**Identifying a crystal with a target volume per atom among crystals that contain nickel**

The task was to identify which of 14 crystals that contain nickel has a volume per atom of 14.00 Å³ within 0.10 Å³. The volume per atom was computed successively for individual candidates with PBE+U in VASP 6.6.1.

The known values of the mean atomic mass for the candidates are given in the following table.

```
candidate,mean atomic mass (u)
KV2NiO7 (P2/c),28
Zn5Ni3O8 (P3m1),39
La3Ni2O7 (Cmcm),54
Ti2Ni2O7 (C2/m),30
Ba3SrNi4F16 (Cm),43
EuIn2Ni9 (P4/mbm),76
KLi7Ni2O6 (C2/m),19
SrSc2NiO5 (I4/mcm),35
Gd2Co2Ni7Sn (Cmmm),80
NiSeO3 (Pnma),37
CdNi2S2O10 (Fddd),30
HfNiAgO4 (Imma),58
Rb2KNi3F9 (P4/mmm),37
K2Ni2Ge2O7 (P-31m),35
```

Earlier results establish a tendency within crystals that contain nickel: those with a higher mean atomic mass mostly have a larger volume per atom. The candidates were chosen with this in mind. The first candidate, KLi7Ni2O6, gives a volume per atom of 11.30 Å³. To raise the result, we selected a crystal with a higher mean atomic mass: HfNiAgO4, at 58 u. Its calculation yields 12.82 Å³. Since the result is too low, EuIn2Ni9, whose mean atomic mass is higher at 76 u, was calculated next, giving 13.98 Å³. With the tolerance met, this crystal is identified as the one sought.